The aim is to identify which of 9 crystals that contain hafnium has a Young's modulus of 201.62 GPa, within 10.00 GPa. The Young's modulus is calculated for one candidate at a time with PET-OMAD-S in UPET 0.3.1. The following values of mean nearest-neighbour distance were taken from earlier calculations on the candidates.

| candidate | structure | mean nearest-neighbour distance (Å) |
|---|---|---|
| Hf3WCN3 | P4mm | 2.175 |
| HfTiVN3 | P-3m1 | 2.116 |
| Sr4Hf4Pb4BiAs | P1 | 2.896 |
| ZrHf2CN2 | Imm2 | 2.255 |
| ZrHf4NbC2N4 | Amm2 | 2.239 |
| HfFeSi | Pnma | 2.439 |
| HfPtSi2 | Pmn2_1 | 2.573 |
| HfAl3 | Cu3Au type | 2.868 |
| CaHfAu2Sn4 | P4/mmm | 3.060 |

The choice of candidates is guided by earlier results for crystals that contain hafnium, in which a larger mean nearest-neighbour distance mostly goes with a lower Young's modulus.

A first calculation for HfTiVN3 gave a Young's modulus of 366.12 GPa. Since the value was above the target, HfPtSi2 was tried next, with a larger mean nearest-neighbour distance of 2.573 Å. The result was 166.20 GPa. A linear estimate from the last two points places the target near a mean nearest-neighbour distance of 2.492 Å. The closest remaining candidate is HfFeSi, at 2.439 Å, which yielded 226.48 GPa. The search was ended without a match. On the basis of the results so far and the rule that guided the search, the wanted crystal is expected to have a mean nearest-neighbour distance between 2.439 Å and 2.573 Å, but none of the untried candidates falls in that range. The closest result was obtained for HfFeSi, at 226.48 GPa.